The exercise asked which of 9 crystals of two elements had a minimum direct gap of 4.3 eV, within 0.2 eV. The minimum direct gap was calculated with r2SCAN in VASP 6.6.1, one candidate at a time. The calculations started from structures that had been relaxed with LDA.

The mean atomic mass of each candidate was already known and was listed in the table below.

| candidate | mean atomic mass (u) |
|---|---|
| K3As (P6_3/mmc) | 48 |
| SiC (zinc blende) | 20 |
| La2S3 (Pnma) | 75 |
| CaO (rock salt) | 28 |
| InSb (wurtzite) | 118 |
| InSb (zinc blende) | 118 |
| Ta2O5 (I4/mmm) | 63 |
| Ta2O5 (C2/m) | 63 |
| InN (wurtzite) | 64 |

For crystals of two elements, earlier results indicated that a higher mean atomic mass mostly went with a smaller minimum direct gap. We used this to choose among the candidates.

The first candidate was InSb (zinc blende), whose minimum direct gap came out as 0.3 eV. Since the value was below the target, the search moved to a lower mean atomic mass with K3As, at 48 u, which gave 0.7 eV. The last value fell short of the target, so SiC, with its lower mean atomic mass of 20 u, was calculated next, giving 5.1 eV. The linear estimate from the last two runs was a mean atomic mass of about 25 u. Among the crystals left, CaO, at 28 u, was nearest, and its calculation gave 4.6 eV. After four runs, the search was stopped. The results gathered and the guiding rule placed the mean atomic mass of the wanted crystal between 28 u and 48 u, but no remaining candidate had a value there. Of the crystals computed, CaO came closest, with 4.6 eV.